The task is to find, among 8 silicon-doped crystals, one whose substitution energy is 1.3 eV, within 0.1 eV. Candidates are calculated one after another with r2SCAN in the unnamed plane-wave code.

From earlier calculations, the change in volume per atom of each candidate is already known:

```
candidate  crystal structure                                                              defect  change in volume (%)
In2CS                   P3m1  Si-doped, +1% biaxial strain in the (0001) plane, cell of 36 atoms                 -0.41
Y2CN2O2             P6_3/mmc                                          Si-doped, cell of 42 atoms                  1.79
Y2ScAlN4                R-3m                                          Si-doped, cell of 32 atoms                  8.68
Ti2GaC              P6_3/mmc                                          Si-doped, cell of 32 atoms                 -0.68
GaMo2C              P6_3/mmc                                          Si-doped, cell of 32 atoms                 -0.42
AlRu               CsCl type                                          Si-doped, cell of 32 atoms                 -0.56
InAs               rock salt                                          Si-doped, cell of 32 atoms                 -0.07
TaGe2                 P6_222                                          Si-doped, cell of 27 atoms                 -0.57
```

The choice is guided by earlier results for silicon-doped crystals, where a larger change in volume per atom mostly went along with a higher substitution energy.

Candidate one: Si-doped Ti2GaC. Result: -0.2 eV. That's too low, so next is a crystal with a larger change in volume per atom: Si-doped Y2CN2O2, at 1.79 %. It gives 1.9 eV. That result is too high, so a crystal with a smaller change in volume per atom comes next: Si-doped InAs, whose change in volume per atom is -0.07 %. It gives 1.3 eV. This is the crystal we were looking for, so the search ends here.